## Finding the strain along [110] under uniaxial stress that gives Ti3AlN (Pm-3m) the wanted volume per atom

The goal is a volume per atom of 13.671 Å³ for Ti3AlN (Pm-3m), within 0.005 Å³. We change the strain along [110] under uniaxial stress and calculate the volume per atom with PBEsol, using Quantum ESPRESSO 7.5. The available settings are 0, +1, +2 and +3 %. No other values can be used.

Run 1 is at 0 %. We get 13.641 Å³.

With +1 % we get 13.672 Å³. We chose this setting because the last value was too low and stretching a crystal usually gives it more volume.

The result is within the tolerance. The search is done.